At which strain along [001] under uniaxial stress does the minimum direct gap of SrTiO3 (I4/mcm) reach 1.91 eV, give or take 0.01 eV? Calculations with PBEsol in Quantum ESPRESSO can answer that. Results can be obtained for -1.5, 0, +1.5 and +3 % and nothing in between.

We start at 0 % and get 1.96 eV. It is too high so far, but one run alone cannot tell us which way to move. A second run at +1.5 % gives 1.99 eV. A linear estimate from the last two runs points to about -2.5 %. The nearest setting we can use is -1.5 %, and it gives 1.90 eV. With this result inside the tolerance, the search is complete after three runs.